The aim is to find the pressure at which the volume per atom of Al2Ni2CuRu (P-4m2) reaches 13.84 Å³, within 0.08 Å³. This is determined with PBEsol calculations in GPAW. Runs are available at 0, 5, 10 and 20 GPa and at no intermediate or further settings.

At 0 GPa, the first calculation gives 14.76 Å³. So far the result is too high. From physics, pressure lowers the volume per atom. Accordingly, 5 GPa was run next, and it gave 14.27 Å³.

A linear estimate based on the last two runs gives 9.4 GPa. This is rounded to the nearest available setting, 10 GPa, which gives 13.86 Å³. This is sufficiently close to the target of 13.84 Å³, so the search ends after three runs.

The runs described above are listed in the following table in order of execution.

```
pressure (GPa)  volume per atom (Å³)
0                              14.76
5                              14.27
10                             13.86
```